Screening crystals that contain aluminium for a target electronic permittivity

Among 13 crystals that contain aluminium, we seek one with an electronic permittivity of 5.3 ± 0.2, computing candidates in turn with PBEsol using the unnamed code. Each candidate's minimum direct gap, taken from earlier calculations, is listed in the table.

```
candidate   structure  minimum direct gap (eV)
GaAlN2         Pmc2_1                     2.96
AlInP2         Pmc2_1                     1.59
AlPO4             I-4                     5.76
Al5InP6          C222                     1.53
AlIn3O6            R3                     1.85
Al2GaInN4       P-42m                     1.88
Sc3AlIn2N6       P31m                     1.92
Sc2AlInO6          R3                     3.85
Al2InAsP2          Cm                     1.59
AlGa2N3          Imm2                     2.41
Al3InO6           R-3                     3.87
Y3AlO6             R3                     4.66
Mg2TaAlO6       Fm-3m                     1.65
```

Earlier results show that crystals that contain aluminium with a larger minimum direct gap mostly have a lower electronic permittivity. The selection follows this trend.

We start with Y3AlO6, whose electronic permittivity comes out as 4.2. Since the value lies below the target, we turn to Al3InO6, whose minimum direct gap is smaller at 3.87 eV. It gives 3.5. Al3InO6 departs from the expected trend, moving away from the target. Factors beyond the minimum direct gap matter, and the search continues. Since the value lies below the target, we turn to GaAlN2, whose minimum direct gap is smaller at 2.96 eV. It gives 5.2. This crystal meets the target of 5.3, ending the search after three runs.